Candidates: 11 crystals that contain oxygen. Target refractive index 2.12 ± 0.02. One calculation per candidate, r2SCAN+D3(BJ), the unnamed code.

Earlier calculations give the following band gap for the candidates.

```
candidate,structure,band gap (eV)
BaO,NiAs type,2.9
Zr2SiGeO8,I-4m2,5.3
Mg2GeSnO6,C2/m,3.3
HfGeO4,I4_1/amd,5.1
CaSnO3,R-3,3.9
Ba2SiO4,I4/mmm,3.4
TiO2,P4_2/mnm,2.2
SrO2,Cmcm,3.0
HfGeO4,P6_3mc,5.2
GeO2,P6_222,4.1
LuYIn2O6,Imm2,2.7
```

Previous results for crystals that contain oxygen: larger band gap, mostly lower refractive index. Used to order the candidates.

1. Began with TiO2, which gives 2.64.
2. Above target. The next candidate, GeO2, has a larger band gap of 4.1 eV and returns 1.61.
3. A line through the last two points gives band gap near 3.2 eV. Mg2GeSnO6, at 3.3 eV, is nearest. Result 1.93.
4. Linear estimate: band gap about 2.8 eV. Closest remaining candidate LuYIn2O6 (2.7 eV): 2.04.

End of search, no crystal found. Bounds on band gap implied by the results and the guiding rule: 2.2 eV to 2.7 eV. No untried candidate lies inside these bounds. Closest: LuYIn2O6 (2.04).